In this exercise we look among 12 crystals that contain selenium for one with a basal-plane lattice thermal conductivity at 300 K of 4.4 W/(m K), within 0.3 W/(m K). The basal-plane lattice thermal conductivity at 300 K is calculated for one candidate at a time with PET-OMAD-S in UPET. For every candidate the Debye temperature is known from earlier calculations, and the table below summarises these values.

| candidate | elastic Debye temperature (K) |
|---|---|
| Cd5Se4S (R3m) | 182.51 |
| CdAg2SiSe4 (I-42m) | 190.08 |
| CsLaSe2 (R-3m) | 170.34 |
| Sr2CaSe3 (P-3m1) | 274.71 |
| MgAg2SnSe4 (I-42m) | 184.07 |
| InCd2AgSe4 (I-42m) | 179.55 |
| Be4Te3Se (P-4m2) | 347.35 |
| NaInSe2 (R-3m) | 242.97 |
| CsScSe2 (R-3m) | 246.16 |
| AlCd2AgSe4 (I-42m) | 200.26 |
| Bi2SeO2 (I4/mmm) | 225.29 |
| GeSe (R3m) | 252.91 |

Among crystals that contain selenium, earlier results show that the basal-plane lattice thermal conductivity at 300 K is mostly higher when the Debye temperature is higher, which gives us a sensible order in which to test the candidates.

We start with AlCd2AgSe4, whose basal-plane lattice thermal conductivity at 300 K comes out as 2.6 W/(m K). Because the value is below the target, we look for a higher Debye temperature and take Bi2SeO2 (225.29 K). Its result is 2.9 W/(m K). Too low. A crystal with a higher Debye temperature should bring us closer, so we try CsScSe2 with 246.16 K, which gives 2.7 W/(m K). Contrary to the rule of thumb, CsScSe2 takes us further from the target. Clearly the Debye temperature does not decide everything, and the search goes on. Because the value is below the target, we look for a higher Debye temperature and take GeSe (252.91 K). Its result is 4.5 W/(m K). With this result the search is over, because this crystal is the one being sought.